To find which of 11 crystals that contain sulfur has a minimum direct gap of 0.876 eV, within 0.040 eV, we run LDA calculations in SIESTA on one candidate at a time. Here is the formation energy of each candidate, as found in earlier calculations.

```
candidate	structure	formation energy (eV/atom)
LiAlS2	I-42d	-1.44
Ga2Au2TeS3	C2	-0.34
InAgSeS	Cc	-0.42
Cu2HgSiS4	Pmn2_1	-0.55
PtSn3S8	C2/m	-0.55
W3MoSe2S6	Imm2	-1.07
MgHgS2	R3m	-0.95
InCdPS	R3m	-0.45
GaS	P6_3/mmc	-0.76
MgPbS2	R-3m	-1.10
AlAuS2	I-42d	-0.69
```

For crystals that contain sulfur, earlier results suggest that the minimum direct gap is mostly smaller when the formation energy is higher. We let this guide the search.

1. Starting with InCdPS, we get a minimum direct gap of 0.791 eV.
2. Since the value is too low, the next candidate has a lower formation energy: Cu2HgSiS4 with −0.55 eV/atom, giving 0.854 eV.

That matches 0.876 eV closely enough, and we have found our crystal.